Worked example: which biaxial strain in the (0001) plane yields the wanted mean nearest-neighbour distance for Al3SbAsP (P3m1)

Problem: at which biaxial strain in the (0001) plane does the mean nearest-neighbour distance of Al3SbAsP (P3m1) reach 2.442 Å, within 0.002 Å? We answer this with calculations using r2SCAN in VASP 6.6.1. The allowed settings are -4.5, -3, -1.5 and 0 %, and no others.

The first run is at 0 %. It gives 2.450 Å.
The value so far is too high. We know that stretching a crystal usually moves its atoms apart. This tells us which side to search. The next setting is -3 %, and it gives 2.430 Å.
A linear estimate from the last two runs gives about -1.2 %. The nearest setting we can use is -1.5 %. There the value is 2.441 Å.
The value matches the target within the tolerance. The search is complete after three runs.